We sought the strain along a shortest lattice vector under uniaxial stress at which the minimum direct gap of ZrHf2Se2S4 (single layer) reaches 1.347 eV, within 0.010 eV, using r2SCAN calculations in GPAW. Runs can be carried out only at 0, +0.8, +1.6 and +3.2 %, with no intermediate settings.

The first run, at +1.6 %, gives 1.498 eV. The result lies above the target. Because the direction of change is not yet known, a second run at 0 % was performed, which gives 1.348 eV. The result lies close enough to 1.347 eV to fall within the tolerance, and no further runs are needed.